This page follows a search among 14 crystals of space group Fd-3m for a mean nearest-neighbour distance of 2.3997 Å, within 0.0500 Å. Each candidate gets its own SevenNet-l3i5 calculation in SevenNet.

The table lists the mean atomic mass of each candidate, which is already known.

| candidate | mean atomic mass (u) |
|---|---|
| LiIn | 60.9 |
| Sc2Hf2O7 | 50.8 |
| Sc2Ti2O7 | 27.1 |
| SnTe2 | 124.6 |
| Cd2Sb2O7 | 52.8 |
| Ni3O4 | 34.3 |
| Si3N4 | 20.0 |
| Nd2Ir2O7 | 71.4 |
| Sn3N4 | 58.9 |
| Co3Te4 | 98.2 |
| Ge3N4 | 39.1 |
| NaSnS2 | 51.5 |
| LiReO4 | 42.9 |
| Co3O4 | 34.4 |

Among crystals of space group Fd-3m, a higher mean atomic mass mostly goes with a larger mean nearest-neighbour distance, according to earlier results. This guides which candidate we try.

The first candidate is Cd2Sb2O7, and its mean nearest-neighbour distance comes out as 2.0709 Å. We need a higher result, so we take Nd2Ir2O7, with a higher mean atomic mass of 71.4 u. The calculation gives 2.1026 Å. Too low, so we pick Co3Te4, with a higher mean atomic mass of 98.2 u, and get 2.4798 Å. No untried candidate lies in the range the search now points to. The results and the search rule call for a mean atomic mass between 71.4 u and 98.2 u. The closest we get is 2.4798 Å, for Co3Te4, so the search ends without a match.